The goal is a lattice parameter a of 5.636 Å for AlAs (zinc blende), give or take 0.004 Å. The question is what pressure gets there. We use PBEsol calculations in GPAW to find out. Runs were possible at a fixed set of settings only. These were 0, 1, 2 and 3 GPa.

We start at 0 GPa. The result is 5.685 Å. The current value is too high. Here the physics helps, since pressure usually shortens the lattice parameters. The next setting is therefore 2 GPa. It gives 5.636 Å. That meets the target of 5.636 Å, so the search is over.